**The volume per atom of crystals of four elements: a search for a set value**

We look for a volume per atom of 20.3 Å³, within 0.7 Å³, among 10 crystals of four elements. Each candidate is calculated separately. The method is PBE, the program CP2K 2026.2.

The table gives the known mean atomic mass of each candidate.

| candidate | structure | mean atomic mass (u) |
|---|---|---|
| BaSrPt2As2 | P-3m1 | 127.49 |
| ZrHfSe2S2 | P1 | 81.96 |
| ZnW6SiSe6 | P-6 | 119.31 |
| CaHf2SnO6 | Amm2 | 61.18 |
| ZrHf2TiSi4 | Pmm2 | 76.05 |
| Sr3Ta2SnO9 | P4/mmm | 59.16 |
| Al4NiCu2Ru | Pmmm | 49.35 |
| AlIn4As2N3 | R3m | 67.81 |
| Al2GaInSb4 | P-4m2 | 90.69 |
| Ni2IrRuSi4 | Pm | 65.38 |

We choose the next candidate with a rule from earlier results. For crystals of four elements, the volume per atom is mostly larger when the mean atomic mass is higher. We start with CaHf2SnO6. The result is 13.8 Å³. This lies below the target. So we move to a higher mean atomic mass. ZrHfSe2S2 has 81.96 u and gives 32.5 Å³. The straight line through the last two results reaches the target at a mean atomic mass of about 68.40 u, and AlIn4As2N3 (67.81 u) is closest among those left. It gives 19.7 Å³. This crystal meets the target of 20.3 Å³. The search ends after three runs.